Using HSE06 in the unnamed plane-wave code, we calculate the change in volume per atom of 9 arsenic-doped crystals one at a time until we find one at 3.77 %, within 0.20 %. Earlier calculations already give the distance to the site's neighbours for every candidate. These values are collected here.

| candidate | crystal structure | defect | mean distance to neighbours (Å) |
|---|---|---|---|
| Sr2Ca2BiSbO | I4mm | As-doped, cell of 35 atoms | 3.29 |
| AlAgO2 | P6_3/mmc | As-doped, cell of 32 atoms | 2.08 |
| ScInSe2 | R3m | As-doped, cell of 52 atoms | 2.78 |
| LaNiAuSn2 | Cmme | As-doped, cell of 30 atoms | 2.66 |
| Al2O3 | C2/m | As-doped, cell of 60 atoms | 2.37 |
| TaAl3 | I4/mmm | As-doped, cell of 36 atoms | 2.84 |
| Nb5Si3 | P6_3/mcm | As-doped, cell of 32 atoms | 2.82 |
| GaSb | zinc blende | As-doped, cell of 32 atoms | 2.79 |
| Hf2Ge | I4/mcm | As-doped, cell of 24 atoms | 2.80 |

We let earlier results guide the search. For arsenic-doped crystals, those with a larger distance to the site's neighbours have mostly shown a smaller change in volume per atom. For the first candidate, As-doped Hf2Ge, the result is -0.29 %. The target lies higher, so we went to a crystal with a smaller distance to the site's neighbours: As-doped AlAgO2, at 2.08 Å, which gives 3.65 %. The result lies close enough to 3.77 %, which makes this crystal the one we wanted. The search ended after two runs.